### Determination of the share of Br replaced by I that gave MgBr2 (CdI2 type) the wanted mean nearest-neighbour distance

At which share of Br replaced by I does the mean nearest-neighbour distance of MgBr2 (CdI2 type) come to 2.6775 Å, within 0.0100 Å? PBE+D3(BJ) calculations in ABINIT 10.8.3 were used to find out. The available runs covered 0, 37.5, 62.5, 87.5 and 100 %, and nothing in between or beyond.

A first calculation at 100 % returned 2.9133 Å.

The initial setting was at one end of the range, and the result was too high. All remaining candidates lay on one side of it. The next run used 62.5 % and gave 2.7830 Å.

A straight line through the last two runs reached the target at about 32 %. The nearest available setting was 37.5 %, which gave 2.7374 Å.

By linear estimate from the two latest runs, the target lay near 5 %. The next run used 0 % and gave 2.6743 Å.

With 2.6743 Å at 0 %, the target was reached. The search was closed after four runs.

The runs described above are listed below in the order in which they were carried out.

```json
[
  {"share replaced (%)": 100, "mean nearest-neighbour distance (Å)": 2.9133},
  {"share replaced (%)": 62.5, "mean nearest-neighbour distance (Å)": 2.7830},
  {"share replaced (%)": 37.5, "mean nearest-neighbour distance (Å)": 2.7374},
  {"share replaced (%)": 0, "mean nearest-neighbour distance (Å)": 2.6743}
]
```